### LuSc2AlO6 (P-6m2): pressure required for a given lattice parameter a

The aim was to find the pressure at which the lattice parameter a of LuSc2AlO6 (P-6m2) reached 3.414 Å, within 0.002 Å. This was determined by calculations with r2SCAN in the unnamed code. At no setting other than 0, 1.5, 3 and 6 GPa was a run possible.

The first run, at 0 GPa, gave 3.422 Å. 1.5 GPa was tried next and gave 3.414 Å. It had been chosen because the value was too high and because pressure usually shortens the lattice parameters. This met the tolerance, and the search stopped after two runs.